This search goes through 14 crystals that contain selenium to find one with a Debye temperature of 220 K within 8 K. The calculations use PET-MAD-S 1.6 in UPET, one crystal at a time.

For each candidate, the mean nearest-neighbour distance is already known from previous calculations. The values are:

| candidate | mean nearest-neighbour distance (Å) |
|---|---|
| WSe3 (ReO3 type) | 2.4448 |
| CdAg2SnSe2S2 (P1) | 2.4683 |
| Nb4P4Se3S (C2) | 2.5078 |
| Y4P2SeS2 (P-42m) | 2.6988 |
| GaCuSe2 (I-42d) | 2.4171 |
| Pb5SeS4 (C2/m) | 2.9923 |
| Ga4Te2Se3S (Cm) | 2.4163 |
| MgHg2Te2Se (P3m1) | 2.7195 |
| Mg4Ga2Ag2Se3S5 (P1) | 2.3821 |
| Cd4HgTe4Se (P1) | 2.7572 |
| Zn2Cd3TeSe4 (Cm) | 2.5538 |
| Mg6SeS5 (P31m) | 2.4614 |
| K6NbVSe8 (R3) | 2.7037 |
| TiCu4GeSe3S3 (Cm) | 2.2920 |

Since earlier results for crystals that contain selenium show that a larger mean nearest-neighbour distance mostly goes with a lower Debye temperature, the mean nearest-neighbour distance serves as a guide in this search.

A first calculation, for TiCu4GeSe3S3, yields 268 K.

This is too high, so a crystal with a larger mean nearest-neighbour distance is next: Ga4Te2Se3S, whose mean nearest-neighbour distance is 2.4163 Å. It gives 219 K.

It matches the target of 220 K within the tolerance, and the search stops after two runs.